The target here is a mean nearest-neighbour distance of 3.022 Å for Y2GeSb2Te7 (P3m1), accepted within 0.003 Å. Runs at different values of the biaxial strain in the (0001) plane are calculated with rev-vdW-DF2 in Quantum ESPRESSO until one meets it. Calculations are possible at -3, -1.5, 0, +1.5 and +3 %. Settings in between these values are not covered.

The search starts at 0 %, where the result is 3.008 Å. Because stretching a crystal usually moves its atoms apart, and the value so far is too low, the workflow moves to +3 %. This run gives 3.038 Å. From the last two runs, a linear estimate puts the target at about +1.4 %. The run is made at +1.5 %, the nearest available setting, and gives 3.023 Å. That is close enough to the target of 3.022 Å, and the search stops after three runs.